Which of the crystals that contain nitrogen meets a target minimum direct gap

One at a time, 14 crystals that contain nitrogen are calculated with PBE in SIESTA until one reaches a minimum direct gap of 3.180 eV, within 0.100 eV. Structures come from a prior relaxation with PBEsol. Known mean atomic masses of the candidates:

```
candidate           mean atomic mass (u)
GaInN2 (Cmmm)                      53.14
Y3Sc3InN7 (R3m)                    43.89
NaLi2Sc3N3Cl3 (Cm)                 26.68
Sc2InN3 (Immm)                     41.13
Ca3BN3 (P4/mmm)                    24.72
ScAl2GaN4 (Pm)                     28.08
Y2AlIn2N5 (R-3m)                   50.45
Si3N4 (P6_3/m)                     20.04
GaIn2BN4 (Pm)                      45.78
YAl7N8 (Cmmm)                      24.36
ZrSi2N4 (P2_1/m)                   29.06
Zr2N2O (C2/m)                      45.29
AlGaIn2N4 (P3m1)                   47.80
ScInN2 (P4/mmm)                    46.95
```

The choice draws on earlier results for crystals that contain nitrogen: there, a higher mean atomic mass usually comes with a smaller minimum direct gap.

The first run, on Zr2N2O, yields 2.006 eV. Too low, so the search moves to a lower mean atomic mass and takes ZrSi2N4 (29.06 u), which yields 1.868 eV. The value of ZrSi2N4 went the wrong way, so the mean atomic mass does not settle the result on its own. The search continues. Since the result lies below the target, Si3N4 comes next, with a lower mean atomic mass of 20.04 u. Its value is 4.401 eV. The last two results, joined by a straight line, place the target at a mean atomic mass of about 24.39 u. YAl7N8, at 24.36 u, is nearest and gives 3.168 eV. With this result, the crystal sought is found after four runs.